Among 10 crystals that contain aluminium, a crystal with a formation energy of -1.11 eV/atom, within 0.03 eV/atom, is sought. Calculations with optB88-vdW in CP2K are carried out for one candidate after another.

The following table lists the candidates together with their mean nearest-neighbour distance, taken from earlier calculations.

| candidate | structure | mean nearest-neighbour distance (Å) |
|---|---|---|
| AlGaBi2 | I-42d | 2.7942 |
| AlGa4As5 | R3m | 2.4928 |
| Al2GaInSe6 | P-3m1 | 2.5520 |
| Sc2AlBi3 | P-6m2 | 3.0246 |
| AlRu2Mo | Heusler | 2.6569 |
| NbAlRu2 | Heusler | 2.6869 |
| GaAlN2 | P3m1 | 1.9184 |
| Al6GaBiAs6 | R3m | 2.5008 |
| AlB4N5 | R3m | 1.5768 |
| Ti3AlC | Pm-3m | 2.2635 |

The choice was guided by earlier results for crystals that contain aluminium, in which the formation energy is mostly higher where the mean nearest-neighbour distance is larger.

For the first candidate, Al6GaBiAs6, a value of -0.48 eV/atom is found. A crystal with a smaller mean nearest-neighbour distance is required, as the last value is too high. GaAlN2, whose mean nearest-neighbour distance is 1.9184 Å, yields -1.13 eV/atom. The target -1.11 eV/atom is thereby met, so this crystal was taken as the one looked for.